**A wanted effective electron mass among crystals that contain arsenic**

Target: an effective electron mass of 0.327 mₑ, within 0.020 mₑ. Candidates: 11 crystals that contain arsenic. I calculate them one by one with PBE, in VASP.

Earlier calculations give the band gap of each candidate:

| candidate | band gap (eV) |
|---|---|
| In8AsP7 (Cm) | 0.298 |
| AlIn7As2P6 (C2) | 0.446 |
| B4Sb2AsP (P-42m) | 0.760 |
| CsBa2AsBr2 (P-6m2) | 1.011 |
| OsAsP (Pmn2_1) | 0.733 |
| Al3Ga5As8 (Cm) | 0.710 |
| Al4As3P (I-42m) | 1.403 |
| CaZn2As2 (P-3m1) | 0.373 |
| Al5GaSb4AsP (Pm) | 0.461 |
| Al3In2Sb4As (Imm2) | 0.316 |
| BaSrMg4As4 (P-3m1) | 1.107 |

I rely on a trend seen in earlier results for crystals that contain arsenic: a larger band gap usually means a larger effective electron mass.

1. First candidate: CaZn2As2. Result: 0.182 mₑ.
2. Too low a result was obtained, and the next candidate, Al5GaSb4AsP, was picked for its larger band gap of 0.461 eV. Its result is 0.117 mₑ.
3. Al5GaSb4AsP went the wrong way, contrary to the rule of thumb. The band gap does not decide everything. The search goes on. As the value is too low, I went on to B4Sb2AsP, whose band gap of 0.760 eV is larger. The calculation gives 0.321 mₑ.

That matches 0.327 mₑ, so the search ends here.